## Picking from crystals that contain tungsten the crystal closest to a target density

Which of these 15 crystals that contain tungsten has a density of 11.488 g/cm³, within 0.300 g/cm³? We find out by calculating one candidate after another with SevenNet-l3i5 in SevenNet. Each candidate with its mean atomic mass, which we already have:

| candidate | structure | mean atomic mass (u) |
|---|---|---|
| NbWSi3C5 | P3m1 | 42.1 |
| Ag3W | I4/mmm | 126.9 |
| Ti2TaWSi4 | Pmm2 | 71.6 |
| HfTiVWO8 | P2 | 49.1 |
| NbVW2 | Cm | 127.9 |
| Ga3WMo2O12 | C2/m | 43.2 |
| Nb2WMo3 | Cmm2 | 109.6 |
| WMoO6 | I4/mmm | 47.0 |
| HfNbW2N4 | P3m1 | 86.9 |
| ReW3O12 | Pmm2 | 58.1 |
| NbWCN | Cm | 75.7 |
| TaWSi3Ge | P4mm | 86.9 |
| NbWMo | Fmm2 | 124.2 |
| TiAlCo8W2 | P3m1 | 76.2 |
| TaWC2 | P-3m1 | 97.2 |

The choice is guided by earlier results for crystals that contain tungsten, in which a higher mean atomic mass mostly meant a higher density.

Starting with NbWSi3C5, we get a density of 6.006 g/cm³. The value falls short. A higher mean atomic mass should help, so HfNbW2N4, at 86.9 u. It gives 13.276 g/cm³. Join the last two results with a straight line and the target falls at a mean atomic mass near 75.9 u. We take NbWCN, with 75.7 u, and get 11.481 g/cm³. That fits, so the search stops with this crystal after three runs.